The question is which of 12 crystals that contain iodine has a bulk modulus of 39 GPa, to within 1 GPa. We answer it with PBE calculations in GPAW, one candidate at a time.

The table below lists the formation energy of each candidate from earlier calculations.

```
candidate	formation energy (eV/atom)
CuAuHgI4 (P222)	-0.30
Cs2SnI6 (Fm-3m)	-1.07
Ag4I3Cl (Pm-3m)	-0.31
CsTlICl (P4mm)	-1.38
Mg4PI5 (P-62m)	-0.93
Rb2IBr (P4/mmm)	-1.68
LiGaAsI (R3m)	-0.68
NaCuI2 (P4/mmm)	-0.62
CsI (CsCl type)	-1.65
Ba6SiGeI4 (Fdd2)	-1.25
Na3SI (Pm-3m)	-1.17
Cu2IBr (Pmc2_1)	-0.28
```

For crystals that contain iodine, earlier results link a higher formation energy to a higher bulk modulus in most cases, which directs the search.

We start with Ba6SiGeI4, whose bulk modulus comes out at 18 GPa. To bring the value up, we select Cu2IBr, whose formation energy of -0.28 eV/atom is higher, and obtain 40 GPa. The result identifies this crystal as the one sought.